Using CP2K with PBE+D4, the formation energy was computed candidate by candidate to find which of 8 crystals that contain carbon comes to -1.906 eV/atom within 0.090 eV/atom.

For each candidate, the known mean atomic mass is given in the following table.

| candidate | mean atomic mass (u) |
|---|---|
| NaLiCO3 (C2/m) | 14.99 |
| SiC (rock salt) | 20.05 |
| Na2CO3 (C2/m) | 17.66 |
| SiC (WC type) | 20.05 |
| SiC (Cm) | 20.05 |
| SiC (zinc blende) | 20.05 |
| Li2CO3 (C2/m) | 12.31 |
| SiC (R-3m) | 20.05 |

Among crystals that contain carbon, a higher mean atomic mass has mostly gone with a higher formation energy in earlier results, and the choice of candidates follows this trend.

1. Calculation starts with SiC (R-3m), which gives 0.022 eV/atom.
2. The value lies above the target. The search therefore moves to NaLiCO3, whose mean atomic mass of 14.99 u is lower, and obtains -1.749 eV/atom.
3. Too high. A crystal with a lower mean atomic mass is chosen, Li2CO3 (12.31 u), and gives -1.843 eV/atom.

This crystal is therefore the one sought, and the search ends here.